## Selecting among crystals that contain niobium by refractive index

The question is which of 13 crystals that contain niobium has a refractive index of 1.91, within 0.03. The refractive index is calculated for one candidate at a time, with PBEsol in VASP 6.6.1.

The minimum direct gap of every candidate is known from earlier calculations. It is shown below.

| candidate | structure | minimum direct gap (eV) |
|---|---|---|
| NbInO4 | P2/c | 3.39 |
| Ca2Nb2O7 | C2/m | 4.13 |
| NbAlO4 | I-4m2 | 1.86 |
| ScNbF8 | Amm2 | 4.20 |
| SrCa3Nb2O9 | P-3m1 | 3.02 |
| ScNbO4 | P-4m2 | 2.18 |
| NbCu3Se2S2 | Cmm2 | 1.89 |
| Sr2NbAlO6 | Fm-3m | 3.03 |
| CsKNb2O6 | P4/mmm | 1.45 |
| Ba2Nb2O7 | C2/m | 4.38 |
| KNbO3 | R3m | 2.99 |
| NbAlO4 | Pbcn | 2.84 |
| LiNbO3 | C2/c | 3.67 |

Earlier results for crystals that contain niobium show a pattern. Those with a larger minimum direct gap mostly have a lower refractive index. This guides our choice among them. The search begins with NbAlO4 (Pbcn), which gives 2.35. This result is too high. A crystal with a larger minimum direct gap is tried next. That is Ca2Nb2O7, with a minimum direct gap of 4.13 eV. It gives 1.90. The value meets the target of 1.91. The search ends with this crystal.